## Searching among crystals of space group R-3m for a chosen bulk modulus

We look for a crystal with a bulk modulus of 29 GPa, within 7 GPa, among 11 crystals of space group R-3m. Each candidate is calculated separately with SevenNet-l3i5+D3(BJ), using SevenNet 0.13.0.

Previous calculations supply the volume per atom of all candidates, as shown in the table below.

```json
[
  {"candidate": "Li3AgBr4", "volume per atom (Å³)": 20.78},
  {"candidate": "Bi2Se3", "volume per atom (Å³)": 28.26},
  {"candidate": "In2S3", "volume per atom (Å³)": 22.12},
  {"candidate": "Sc4InN5", "volume per atom (Å³)": 11.51},
  {"candidate": "Sc4GaN5", "volume per atom (Å³)": 10.88},
  {"candidate": "Sb2Se3", "volume per atom (Å³)": 25.90},
  {"candidate": "Li3AgF4", "volume per atom (Å³)": 9.59},
  {"candidate": "Zr3Hf2O10", "volume per atom (Å³)": 11.01},
  {"candidate": "Ba2SrNb2O8", "volume per atom (Å³)": 17.20},
  {"candidate": "Sc4AlN5", "volume per atom (Å³)": 10.61},
  {"candidate": "HfGe5N8", "volume per atom (Å³)": 10.65}
]
```

In earlier results for crystals of space group R-3m, candidates with a larger volume per atom have mostly had a lower bulk modulus. This is used here to narrow the choice.

1. The search starts with Sc4GaN5. Its calculated bulk modulus is 208 GPa.
2. Since the last result is too high, Sb2Se3 is chosen next for its larger volume per atom of 25.90 Å³. The calculation gives 48 GPa.
3. Joining the last two results with a straight line points to a volume per atom of about 27.68 Å³. Among those still untried, Bi2Se3 (28.26 Å³) is nearest, and its result is 32 GPa.

The result falls within the tolerance, so this crystal is the one sought, found after three runs.